Biaxial strain in the (100) plane and the mean nearest-neighbour distance of ZnCdO2 (P-4m2)

For ZnCdO2 (P-4m2), which biaxial strain in the (100) plane gives a mean nearest-neighbour distance of 2.0754 Å, within 0.0007 Å? Each run is a PBE calculation in VASP. Only the following settings are available: -1, -0.5, 0, +0.5 and +1 %.

Start at 0 %. Result: 2.0692 Å. Because stretching a crystal usually moves its atoms apart and the current value is too low, the next setting to try is +0.5 %. This yields 2.0721 Å. The last two runs define a straight line. It hits the target near +1.07 %. The run at +1 %, the nearest setting, gives 2.0751 Å. The result is close enough to the target 2.0754 Å. No further run is needed.

The runs described so far are listed below in order.

```json
[
  {"strain (%)": 0, "mean nearest-neighbour distance (Å)": 2.0692},
  {"strain (%)": 0.5, "mean nearest-neighbour distance (Å)": 2.0721},
  {"strain (%)": 1, "mean nearest-neighbour distance (Å)": 2.0751}
]
```